Setting strain along [110] under uniaxial stress to obtain a target density for PbSe (rock salt)

The aim was to find the strain along [110] under uniaxial stress at which the density of PbSe (rock salt) reached 8.014 g/cm³, within 0.004 g/cm³. Calculations with rev-vdW-DF2 in VASP were used to answer this. Runs were possible only at the following settings: 0, +1, +2 and +3 %.

At 0 %, the first run gave 8.096 g/cm³. Because stretching a crystal usually lowers its density, a result that was too high indicated which side to search next. The workflow ran +1 % and obtained 8.067 g/cm³. From the last two runs, a linear estimate placed the target near +2.8 %. The nearest available setting, +3 %, gave 8.012 g/cm³. This was within the tolerance of the target, and the search ended after three runs.